We look for a work function of 4.43 eV, to within 0.05 eV, among 14 films with (110) faces that contain platinum, calculating the candidates one by one with PBEsol in VASP 6.6.1. For each candidate, the mean nearest-neighbour distance is available from previous calculations and is listed below.

| candidate | crystal structure | film | mean nearest-neighbour distance (Å) |
|---|---|---|---|
| CoNiPdPt(110) | P4mm | 7.5 Å | 2.520 |
| HgPtSn(110) | half-Heusler | 4.5 Å | 2.725 |
| Al4Cu3Pt2(110) | – | 12 Å, Pt at the surface | 2.439 |
| PdPtS2(110) | Pmm2 | 6.0 Å | 2.250 |
| In2Pt(110) | antifluorite | 11.3 Å | 2.733 |
| Al3CoPtIr(110) | P4mm | 4.1 Å | 2.443 |
| Zr5Pt2Ru3(110) | – | 11 Å, Pt at the surface | 2.770 |
| Ni2CuPt(110) | – | 8 Å, Cu at the surface | 2.471 |
| NiPtSi(110) | half-Heusler | 7.8 Å | 2.341 |
| CsRbPt3S4(110) | Fmm2 | 11.0 Å | 2.537 |
| Fe2NiPt(110) | Pmmm | 6.3 Å | 2.480 |
| Ni2PtMo3(110) | – | 11 Å, Pt at the surface | 2.594 |
| NbPt2(110) | Immm | 9.1 Å | 2.664 |
| FeCo2Pt(110) | – | 8 Å, Pt at the surface | 2.413 |

For films with (110) faces that contain platinum, earlier results suggest that the work function is mostly smaller where the mean nearest-neighbour distance is larger. We let this guide the search.

Our first choice is FeCo2Pt(110). Its work function is 5.32 eV.

Too high, so we move to a larger mean nearest-neighbour distance and try In2Pt(110) (2.733 Å). Its result is 4.41 eV.

So this is the crystal in question, and no further candidates need to be checked.